Calculations with PBEsol in the unnamed code are used to find the pressure at which the density of PbTiO3 (cubic perovskite) equals 8.677 g/cm³ to within 0.020 g/cm³. Within this work, runs are possible at 0, 2.5, 5, 7.5 and 10 GPa and at no other settings.

With 5 GPa as the first setting, the result is 8.569 g/cm³. It is known that pressure raises the density. With the present value too low, the next run therefore uses 10 GPa, which yields 8.764 g/cm³. The last two runs, joined by a straight line, place the target at about 7.8 GPa. At 7.5 GPa, the nearest setting to that, the result is 8.668 g/cm³. With this value inside the tolerance, the search is complete after three runs.